The biaxial strain in the (100) plane at which ReW (Cmmm) attains a chosen Fermi velocity

For ReW (Cmmm), we searched for the biaxial strain in the (100) plane that brings the Fermi velocity to 7.197 ×10⁵ m/s, allowing a deviation of 0.030 ×10⁵ m/s, using PBEsol as implemented in VASP 6.6.1. Runs are available at -2, -1, 0, +1 and +2 % and at no other settings.

Our first calculation was done at 0 %. It yields 6.966 ×10⁵ m/s. Since the result is too low and one run alone does not show the direction, a second run followed at −2 %. It yields 7.210 ×10⁵ m/s. This is within the tolerance of the target value, so the search ends here after two runs.